K5SnAs3 (P2_1/c) and biaxial strain in the (001) plane: a step-by-step search for a wanted mean nearest-neighbour distance

In this example we want to find the biaxial strain in the (001) plane at which the mean nearest-neighbour distance of K5SnAs3 (P2_1/c) comes to 3.0747 Å, within 0.0004 Å. We answer this with calculations using PET-OMat-S in UPET. Only -0.5, 0, +0.5 and +1 % are available as settings for the runs, and any answer must be chosen from among them.

We begin with a first run at 0 %, which gives 3.0668 Å. Because the current value is too low, we need to push it the other way. Here a basic physical fact helps: stretching a crystal usually moves its atoms apart. Following it, we choose +0.5 % and obtain 3.0707 Å. The last two runs define a straight line that crosses the target at around +1.01 %. At +1 %, the closest setting to that, the result is 3.0746 Å. This is close enough to 3.0747 Å to count as a match, so no further runs are needed. In total we made three runs.